Search over share of Mo replaced by W for a target volume per atom of MoS2 (R3m)

Calculations with PBE+D3(BJ) in VASP are used to find the share of Mo replaced by W at which the volume per atom of MoS2 (R3m) comes to 17.298 Å³, within 0.010 Å³. The choice of setting is confined to 0, 33.3, 66.7 and 100 %, as runs cannot be performed anywhere else.

A first run was made at 100 %, giving 17.360 Å³. Since the first run, at an extreme setting, gave a value that was too high, the settings on one side only are left. The next run is made with 33.3 %, giving 17.239 Å³.

A linear estimate from the last two runs places the target near 66 %. The closest available setting is 66.7 %, where 17.305 Å³ was obtained. The result lies within the tolerance of the target, and no further runs are made. In total, three runs were required.